We are given 13 crystals that contain aluminium. We look for one whose shear modulus equals 64.1 GPa to within 3.0 GPa. Each candidate is calculated separately with PBEsol in VASP 6.6.1.

Earlier calculations give the volume per atom of each candidate. The table below lists these values.

```
candidate   structure  volume per atom (Å³)
AlAg             Pmmn                 16.09
Li2Al2SiGe      P-4m2                 17.33
LiAlAg2       Heusler                 15.17
Al3Co2Rh        P-3m1                 11.94
MgAl           P4/mmm                 18.89
AlIn3N4         P-43m                 14.07
Al2AsP             Cm                 21.65
AlTlAsP           R3m                 24.87
LuAl2BiO6       Fm-3m                 10.12
ZnAlAsS           R3m                 21.11
AlGaCu2O4       P-3m1                 10.43
AlGaPN           Pmm2                 15.07
AlGa2InAs4      P-4m2                 24.06
```

We can use a trend found in earlier results for crystals that contain aluminium. In these crystals, the shear modulus is mostly lower where the volume per atom is larger. That guides our choice.

Step 1: calculate Al3Co2Rh. The result is 114.5 GPa.

This is too high. So we choose a crystal with a larger volume per atom: ZnAlAsS, with 21.11 Å³. It gives 36.8 GPa.

The linear estimate gives a volume per atom of 17.89 Å³. The best match left is Li2Al2SiGe, at 17.33 Å³. The calculation gives 52.3 GPa.

A straight line through the last two results puts the target at a volume per atom of about 14.45 Å³. Of the remaining crystals, AlIn3N4 comes nearest, with 14.07 Å³. It gives 64.7 GPa.

The value 64.7 GPa for AlIn3N4 lies within the tolerance. So AlIn3N4 is the answer, found after four runs.